**Target formation energy: candidates among crystals that contain bismuth**

Among 14 crystals that contain bismuth, we look for a formation energy of -1.24 eV/atom within 0.10 eV/atom, calculating one candidate after another with PBEsol in SIESTA.

The following table gives the known mean atomic mass for all candidates.

| candidate | structure | mean atomic mass (u) |
|---|---|---|
| TiBiO3 | R-3c | 61 |
| Bi4PIO4 | C2/m | 106 |
| BiHF2 | P4/mmm | 62 |
| SrMg2Bi2 | P-3m1 | 111 |
| Bi2Sb2Te5Se | Cm | 138 |
| Ni6Ag2BiSb | Pmm2 | 90 |
| NaBiTeSe | R3m | 110 |
| Sc2AlBiO6 | P-6m2 | 42 |
| Li2NbBiO6 | R-3 | 41 |
| MgGeBi2 | I-42d | 129 |
| Sr2NbBiO6 | P4/mmm | 57 |
| BiFeO3 | R3m | 63 |
| RuBiO3 | R3m | 72 |
| Ni4Bi3Sb | P-3m1 | 123 |

For crystals that contain bismuth, earlier results link a higher mean atomic mass to a higher formation energy in most cases. Candidates are picked with this in mind.

First, RuBiO3: the result is -0.94 eV/atom. To bring the value down, the next candidate has a lower mean atomic mass. This is BiHF2 at 62 u, giving -1.36 eV/atom. From the last two results, a linear estimate points to a mean atomic mass of roughly 65 u. Among those left, BiFeO3 is closest with 63 u. It returns -1.27 eV/atom. That meets the target of -1.24 eV/atom within the tolerance. The search ends here, after three runs.